Search among 13 crystals that contain oxygen for a mean nearest-neighbour distance of 1.794 Å, within 0.020 Å. Method: RPBE in SIESTA 5.4.2, one candidate per run.

The mean atomic mass of each candidate is already known:

\begin{tabular}{lr}
\hline
candidate & mean atomic mass (u) \\
\hline
BaSrZr2O6 (Amm2) & 50 \\
LiTaO3 (R-3) & 47 \\
Ba2SrSn3O9 (P-3m1) & 57 \\
AlGaO3 (C2/m) & 29 \\
CuSeO4 (Cmcm) & 34 \\
PtOsO4 (Cmmm) & 75 \\
HfTiO4 (C2/m) & 48 \\
Al2O3 (R-3c) & 20 \\
SrAs2O6 (P-31m) & 37 \\
CaCrO4 (I4\_1/amd) & 26 \\
CaTiO3 (I4/mcm) & 27 \\
Sr2TiNbO6 (P4/mmm) & 41 \\
Sn2O (CdI2 type) & 84 \\
\hline
\end{tabular}

Earlier results for crystals that contain oxygen show that those with a higher mean atomic mass mostly have a larger mean nearest-neighbour distance. This guides the choice of candidates. Starting with AlGaO3, the calculation gives 1.833 Å. Above target. CaCrO4, whose mean atomic mass is lower at 26 u, gives 1.799 Å. This crystal satisfies the search for 1.794 Å. Total: two runs.